Finding a target energy above the bulk among sheets that contain titanium

Using PET-MAD-S 1.6+D3(BJ) in UPET 0.3.1, the energy above the bulk was calculated for one candidate at a time, to find which of 10 sheets that contain titanium reaches 0.377 J/m², within 0.010 J/m².

The table lists the mean nearest-neighbour distance of the candidates, as obtained in earlier calculations.

| candidate | form | mean nearest-neighbour distance (Å) |
|---|---|---|
| TiAsCl | 3 layers | 2.4929 |
| Ti2BrN2Cl | 2 layers | 2.1722 |
| ZrHfTiS6 | single layer | 2.4654 |
| Hf2TiS6 | 2 layers | 2.4751 |
| TiSn2S6 | 2 layers | 2.4976 |
| TiCdCl6 | single layer | 2.3851 |
| TiPt2Se4S2 | 2 layers | 2.4405 |
| HfTiN2Cl2 | 2 layers | 2.1863 |
| TiPbCl6 | single layer | 2.4042 |
| Hf3TiSe8 | 2 layers | 2.6106 |

Among sheets that contain titanium, a larger mean nearest-neighbour distance has mostly gone with a higher energy above the bulk in earlier results, and the search uses this.

First in line is TiSn2S6. Its energy above the bulk is 0.360 J/m².

Too low, so we looked for a larger mean nearest-neighbour distance. The choice is Hf3TiSe8, whose mean nearest-neighbour distance is 2.6106 Å, and the result is 0.369 J/m².

This crystal is the one we were looking for, so the search stops here.